I looked for the biaxial strain in the (111) plane that gives Cu3AsS4 (P-43m) an in-plane stress of -3.085 GPa, allowing 0.300 GPa either way. The calculations use PBEsol in VASP. The available runs cover -2, -1, +1 and +2 % and nothing in between.

The run at +1 % comes out at 1.374 GPa. With the value too high, I used what is known from physics: more stretching needs more tensile stress. That pointed me to -1 %, and the run gave -1.435 GPa. From a straight line through the last two runs I expect the target near -2.2 %, so I go to -2 %, the closest available. The result is -2.994 GPa. This lies close enough to the target of -3.085 GPa, and I stopped after three runs.